## NbAlO4 (C2/m): volume per atom against biaxial strain in the (100) plane

Question: at which biaxial strain in the (100) plane does the volume per atom of NbAlO4 (C2/m) reach 12.3 Å³, within 0.1 Å³? We answer this with PBE calculations in CP2K 2026.2. The list of possible settings is fixed: 0, +1.5, +3 and +4.5 %. Runs at other settings are not possible.

Run 1 is at +4.5 % and gives 12.8 Å³.

So far the result is too high. From physics, stretching a crystal usually gives it more volume. The next setting is chosen on the side this points to. +1.5 % gives 12.3 Å³.

That is within the tolerance of the target. The search ends here.